# Log: volume per atom of SrZrTi2O6 (P4/mmm) as a function of pressure

Using MACE-MPA-0 in MACE, I vary the pressure until the volume per atom of SrZrTi2O6 (P4/mmm) is 11.60 Å³ to within 0.03 Å³. I can only run the calculations at 0, 4, 8 and 12 GPa.

Run 1 at 8 GPa: 11.37 Å³. The current value is too low, and pressure lowers the volume per atom. That points me to 0 GPa, which came out at 11.82 Å³. By a straight line through the last two results, the target lies at about 3.9 GPa. I ran the nearest setting, 4 GPa, and got 11.58 Å³. Close enough to 11.60 Å³. Search done.